This page records a search among 12 films with (010) faces for an ionisation energy of 4.658 eV, with a tolerance of 0.100 eV. Each candidate is calculated in turn with r2SCAN in VASP. The geometries used here come from an earlier relaxation with PBEsol. From previous calculations, the band gap of each candidate is as follows.

| candidate | crystal structure | film | band gap (eV) |
|---|---|---|---|
| Cd5Te4Se(010) | R3m | 6.8 Å | 1.9 |
| CdHg2Te2Se(010) | – | 14 Å, Se at the surface | 0.7 |
| ScAlN2(010) | Pmmn | 10.9 Å | 1.5 |
| Sn2Sb2Te4Se(010) | Cm | 6.1 Å | 0.6 |
| Cu2GeSe3(010) | Cc | 11.8 Å | 0.3 |
| Al2SiGeO7(010) | Cm | 11.8 Å | 3.6 |
| LaSi(010) | Pnma | 4.0 Å | 0.4 |
| AlH3(010) | Pnnm | 11.0 Å | 3.4 |
| Al2B2PN3(010) | Cm | 6.7 Å | 2.0 |
| Si2Sn(010) | Imm2 | 12.3 Å, H-capped | 0.8 |
| Ga2In3AsP4(010) | Imm2 | 6.1 Å | 0.3 |
| SnS(010) | Pnma | 6.0 Å | 0.8 |

For films with (010) faces, previous results suggest that the ionisation energy is usually higher when the band gap is larger. This steers the search.

A first calculation, for Sn2Sb2Te4Se(010), yields an ionisation energy of 4.271 eV. This is below the target, so we move to a crystal with a larger band gap, namely Si2Sn(010) (0.8 eV), which gives 4.599 eV. This is the crystal we were looking for, so the search ends here.